At which biaxial strain in the (10-10) plane does the volume per atom of AlGa5N6 (P3m1) come to 11.04 Å³, within 0.03 Å³? Calculations with SevenNet-0 in SevenNet answer this. Runs are available only at the following settings: -3.6, -2.4, -1.2 and 0 %.

A first run at 0 % yields 11.55 Å³. The value so far is too high. Since stretching a crystal usually gives it more volume, the next setting to try is −2.4 %, and it gives 11.21 Å³. A linear estimate based on the last two runs suggests −3.6 %. Since −3.6 % is the nearest setting available, that is where the next run goes. It gives 11.04 Å³. This is close enough to 11.04 Å³, so no further runs are needed.